Finding the pressure that gives RbN3 (P4/mmm) a chosen mean nearest-neighbour distance

The aim is to find the pressure at which RbN3 (P4/mmm) has a mean nearest-neighbour distance of 1.595 Å, to within 0.004 Å. Each trial setting is calculated with r2SCAN using VASP 6.6.1. Runs are available at 0, 4, 8 and 12 GPa and at no other settings.

Starting at 0 GPa, we get a result of 1.660 Å. The value obtained so far is too high. Since pressure usually brings the atoms closer together, the next run uses 4 GPa, which gives 1.619 Å. From the last two results, a linear estimate places the target at roughly 6.3 GPa. The run at 8 GPa, the nearest available setting, yields 1.595 Å. This is within the tolerance, so the search is complete.